A target electron affinity among films with (10-10) faces

Goal: an electron affinity of 3.71 eV (tolerance 0.10 eV) among 15 films with (10-10) faces. Method: HSE06@PBE in GPAW 26.7.0, one candidate per run. I took the structures from an earlier relaxation at the PBE level.

The band gap of each candidate is known from earlier calculations and is listed below.

```
candidate             crystal structure                     film  band gap (eV)
Mg3Cd3Te2SeS3(10-10)               P31m                   19.5 Å           2.24
Rb2SnF6(10-10)                    P-3m1                   16.1 Å           7.56
CaLiAs(10-10)                     P-62m                    6.2 Å           1.06
LiCl(10-10)                    wurtzite                   13.6 Å           7.01
BeTe(10-10)                    wurtzite                   13.8 Å           2.75
AlGa2In3As3P3(10-10)               P31m                   18.5 Å           1.28
HfSiC2(10-10)                    P6_3mc                    8.8 Å           1.23
Zn4CdO5(10-10)                        –  14 Å, Cd at the surface           2.02
Li4BrCl3(10-10)                       –  14 Å, Br at the surface           5.91
AlAs(10-10)                    wurtzite                   14.0 Å           2.17
Li4ICl3(10-10)                        –   14 Å, I at the surface           4.34
Li3Al2GaO6(10-10)                  P31m                    4.6 Å           3.90
GeC(10-10)                     wurtzite         16.9 Å, H-capped           3.35
BN(10-10)                      wurtzite                    6.6 Å           5.48
Ga3InN4(10-10)                        –  11 Å, In at the surface           1.39
```

For films with (10-10) faces, earlier results show that a larger band gap mostly goes with a smaller electron affinity, and I choose the next candidate on that basis. I started with LiCl(10-10) and obtained 1.49 eV. To bring the value up, I picked BeTe(10-10), with a smaller band gap (2.75 eV), and got 2.83 eV. The result is below the target. Next came HfSiC2(10-10), with a smaller band gap of 1.23 eV, which gave 3.64 eV. With this result inside the tolerance, I have found the crystal, after three runs.